We search 11 crystals that contain tin for an effective hole mass of 0.845 mₑ, within 0.060 mₑ. Each candidate is calculated in turn with r2SCAN in VASP 6.6.1. The table below gives the band gap of every candidate. These values come from earlier calculations.

| candidate | band gap (eV) |
|---|---|
| GeSnO4 (P2_1/c) | 1.85 |
| Nb2SnO6 (P-3m1) | 1.28 |
| ZrSnPb2O6 (Amm2) | 2.96 |
| RbSnBr3 (cubic perovskite) | 0.62 |
| MgSnSbP (I2_12_12_1) | 0.81 |
| Mg4TiSnO8 (F-43m) | 3.72 |
| ThNiSn (half-Heusler) | 0.45 |
| Zn2Sn2As3P (C2) | 0.53 |
| SiGe4SnC6 (Cm) | 1.54 |
| HfSiGe2Sn4O16 (Fmmm) | 2.12 |
| MgGe2SnN4 (Cm) | 1.23 |

Earlier work on crystals that contain tin shows a trend. A larger band gap mostly comes with a larger effective hole mass. The next candidate is chosen with this in mind. We start with Zn2Sn2As3P. The calculated effective hole mass is 0.106 mₑ. The value falls short of the target. A larger band gap is called for. GeSnO4 has 1.85 eV and gives 1.441 mₑ. A linear estimate from the last two results points to a band gap near 1.26 eV. The closest remaining candidate is Nb2SnO6 (1.28 eV). Its result is 1.608 mₑ. The calculation for Nb2SnO6 moved away from the target. So the rule based on the band gap does not always hold. The search proceeds. Since the result is too high, MgSnSbP comes next. Its band gap of 0.81 eV is smaller. The calculation gives 0.229 mₑ. A straight line through the last two results puts the target at a band gap of about 1.02 eV. Of the crystals left, MgGe2SnN4 comes nearest, with 1.23 eV. It gives 0.863 mₑ. This crystal meets the target of 0.845 mₑ. No more candidates need testing.